In this section, the biaxial strain in the (11-20) plane was sought at which the strain normal to the plane of GaAlP2 (P3m1) reached -1.126 % to within 0.100 %. The runs were made with SevenNet-l3i5 in SevenNet. No settings other than -2.4, -1.2, +1.2 and +2.4 % could be used for the runs.

The search began at +2.4 %, where the value came out at -1.496 %. So far the result had been too low. It is known that a crystal that is stretched in a plane usually gets thinner across it. The search therefore moved to +1.2 %, and this gave -0.791 %. The search ended without success. Between the neighbouring settings +1.2 % and +2.4 % the result crossed the target of -1.126 %, but both values lay outside the tolerance. The nearer of the two was +1.2 %, at -0.791 %, and a straight line between them gave about +1.8 % for the target.